The task is to find the biaxial strain in the (111) plane that brings the minimum direct gap of ZnS (zinc blende) to 2.725 eV. A deviation of up to 0.003 eV is accepted. We use r2SCAN in VASP. Only the settings -0.5, 0, +0.5 and +1 % are available for runs.

First, a run at +0.5 %. It gives 2.656 eV.

This value is too low. With only one run, the direction is open. A second run at +1 % gives 2.593 eV.

A linear estimate from the last two runs points to about -0.05 %. We run the closest setting, 0 %, and get 2.720 eV.

The value moved the right way but has not reached the target. We continue to -0.5 %. It yields 2.734 eV.

Two neighbouring settings, -0.5 % and 0 %, bracket the target of 2.725 eV. Their results both fall outside the tolerance. No other settings lie between them. The best is 0 %, with 2.720 eV. Interpolating in a straight line gives about -0.18 %.